### Finding the strain along [0001] under uniaxial stress at which AuSn (NiAs type) reaches a target Fermi velocity

At which strain along [0001] under uniaxial stress does the Fermi velocity of AuSn (NiAs type) reach 12.018 ×10⁵ m/s, within 0.010 ×10⁵ m/s? Calculations with r2SCAN in GPAW 26.7.0 answer this. Runs can only be done at -1.5, -0.75, 0, +0.75 and +1.5 %. Nothing in between is available.

The first run, at 0 %, gives 12.044 ×10⁵ m/s.

The first value lies above the target. Which way to move is not yet known, so a second run follows at +0.75 %, with 11.979 ×10⁵ m/s. No available setting meets the tolerance. The neighbours 0 % and +0.75 % bracket 12.018 ×10⁵ m/s, and of these 0 % comes closest at 12.044 ×10⁵ m/s. Linear interpolation puts the target near +0.30 %.